## Which pressure gives CsNaPb2Br6 (P4/mmm) the density we want?

Using PBEsol+D3(BJ) in VASP, I look for the pressure at which the density of CsNaPb2Br6 (P4/mmm) equals 4.7 g/cm³, within 0.1 g/cm³. Keep in mind that the calculations cover just 0, 1, 2 and 3 GPa. Values in between were not computed.

My first run, at 0 GPa, gives 4.5 g/cm³. With the value too low, I look at what we know: pressure raises the density. This points me to 1 GPa, and that run gives 4.7 g/cm³. The result lies within the tolerance, so I am done after two runs.